I look among 10 crystals that contain aluminium for one with a Debye temperature of 629.8 K, to within 20.0 K. Each candidate is calculated in turn with PET-MAD-S 1.6 in UPET.

The mean atomic mass is already known for every candidate:

| candidate | structure | mean atomic mass (u) |
|---|---|---|
| Hf6AlSiC4 | P-6m2 | 98 |
| LaScAlN3 | P3m1 | 42 |
| TiNbAl6 | P4/mmm | 38 |
| Sc2AlN3 | P4/mmm | 26 |
| AlWMo2 | Imm2 | 101 |
| Y4AlN5 | R-3m | 45 |
| YScAlN3 | C2/c | 34 |
| Al4SbAsP2 | Pmm2 | 46 |
| Al2SbAs | P4/mmm | 63 |
| Sc4AlN5 | R-3m | 28 |

I go by a trend from earlier results for crystals that contain aluminium: the ones with a higher mean atomic mass mostly have a lower Debye temperature.

First candidate: Sc4AlN5. Its Debye temperature comes out as 920.8 K.

Too high. I switch to a higher mean atomic mass, choosing Al4SbAsP2 at 46 u: 399.2 K.

Drawing a straight line through the last two points, I expect the target near a mean atomic mass of 38 u. I take TiNbAl6 (38 u) and get 630.0 K.

It matches 629.8 K within the tolerance, so this is the crystal I wanted.